The task is to determine the pressure at which the lattice parameter c of Ga2Cu2Se3S (C2) reaches 5.45 Å, within 0.01 Å. This is addressed by calculations with r2SCAN+rVV10 in the unnamed plane-wave code. Calculations are available only at the following settings: 0, 1, 2, 3 and 4 GPa.

At 4 GPa, the initial run gives 5.41 Å. At this stage the result is too low. It is known that pressure usually shortens the lattice parameters. The search therefore moves to 3 GPa, where the value is 5.43 Å. Using a linear estimate from the last two runs, the target lies at about 2.0 GPa. The nearest available setting, 2 GPa, gives 5.45 Å. The result is close enough to the target, and the search stops after three runs.